Goal: a band gap of 1.6 eV, within 0.1 eV, among 10 crystals of space group R3m. Candidates are calculated singly with PBE+D3(BJ) in GPAW. The geometries are those obtained by relaxing each crystal with PBE. The following table gives the known mean atomic mass for every candidate.

```
candidate   mean atomic mass (u)
CuPb4Se4S4                   103
GaInSb2                      107
MgGeSbP                       62
GaInAs2                       84
Ga2AsP                        61
CsRbCl2O6                     39
Ga2PN                         46
GaInP2                        62
Cd2TeSe                      108
GaAlP2                        40
```

Among crystals of space group R3m, a higher mean atomic mass mostly goes with a smaller band gap, as earlier results show. The search uses this to pick candidates.

For the first candidate, GaInAs2, the result is 0.0 eV.

Below the target: the next choice is Ga2AsP, with a lower mean atomic mass of 61 u, giving 0.8 eV.

This is too low, so the next candidate has a lower mean atomic mass: Ga2PN, at 46 u. It gives 0.0 eV.

The result for Ga2PN moved away from the target, against the rule of thumb. So the mean atomic mass is not all that counts, and the search goes on. Since the value is too low, the next candidate should have a lower mean atomic mass. CsRbCl2O6, with 39 u, gives 5.5 eV.

The linear estimate from the last two results places the target near a mean atomic mass of 44 u. The closest candidate left is GaAlP2 (40 u), which yields 1.6 eV.

This crystal is the one sought, and the search ends.